We look for a crystal with a volume per atom of 28.23 Å³, allowing 0.40 Å³. There are 8 candidates, all crystals of space group P3m1 that contain oxygen. The calculations use PBEsol in VASP, one candidate at a time.

Each candidate's mean atomic mass is known in advance. It is given below.

| candidate | mean atomic mass (u) |
|---|---|
| BeCu3O4 | 32.96 |
| Co3SnO4 | 44.94 |
| LaYGa2O6 | 46.33 |
| Cd5CoO6 | 59.75 |
| RbLiSO | 35.12 |
| Zn3Hg3Te5O | 120.99 |
| La5YO9 | 61.83 |
| CdNiO2 | 50.78 |

Among crystals of space group P3m1 that contain oxygen, earlier results link mean atomic mass and volume per atom. A higher mean atomic mass mostly means a larger volume per atom. We pick candidates on that basis.

1. The calculation for CdNiO2 comes first. It gives a volume per atom of 13.35 Å³.
2. The value is too low. A higher mean atomic mass should help, so we try Zn3Hg3Te5O (120.99 u). It gives 28.43 Å³.

This crystal matches the target. The search ends.